Dependence of the Debye temperature of InP (zinc blende) on share of In replaced by B

The share of In replaced by B at which the Debye temperature of InP (zinc blende) reaches 1061 K, within 40 K, is determined from PBEsol calculations performed with VASP. No settings other than 0, 25, 50, 75 and 100 % were available for the calculations.

A value of 607 K results from the initial calculation at 75 %.

A value below the target is obtained, so a second point is required to establish the trend. At 50 %, 437 K results.

Since the previous step increased the deviation, a run on the opposite side, at 100 %, is performed and gives 1065 K.

This result is within the tolerance, so the search was concluded.

The runs are summarized below in chronological order.

| share replaced (%) | elastic Debye temperature (K) |
|---|---|
| 75 | 607 |
| 50 | 437 |
| 100 | 1065 |